A search through films that contain nitrogen for a specific ionisation energy

We have 9 films that contain nitrogen and want the one whose ionisation energy is 5.92 eV, give or take 0.04 eV. Each candidate is calculated separately with PBEsol in Quantum ESPRESSO. For each candidate, the mean nearest-neighbour distance is known from earlier work. The table lists them.

| candidate | crystal structure | film | mean nearest-neighbour distance (Å) |
|---|---|---|---|
| AlGa5N6(10-10) | P31m | 14.3 Å | 1.899 |
| CdGeN2(11-20) | P3m1 | 8.2 Å | 1.912 |
| Al2GaN3(100) | Cmc2_1 | 9.4 Å | 1.853 |
| NaN3(100) | C2/m | 17.7 Å | 1.503 |
| Sc2InN3(100) | C2/m | 20.4 Å | 2.222 |
| GaInN2(11-20) | R3m | 8.4 Å | 1.957 |
| Al3GaIn2N6(10-10) | – | 9 Å, In at the surface | 1.931 |
| AlN(110) | zinc blende | 6.2 Å | 1.825 |
| AlGaAsN(11-20) | P3m1 | 7.0 Å | 2.013 |

Earlier results for films that contain nitrogen show that those with a larger mean nearest-neighbour distance mostly have a lower ionisation energy. That is a useful guide when choosing the next candidate.

The first candidate is GaInN2(11-20), and its ionisation energy comes out at 5.30 eV. We are below the target, so I chose Al2GaN3(100), which has a smaller mean nearest-neighbour distance (1.853 Å). The calculation gives 5.92 eV. So this crystal is the one, found after two runs.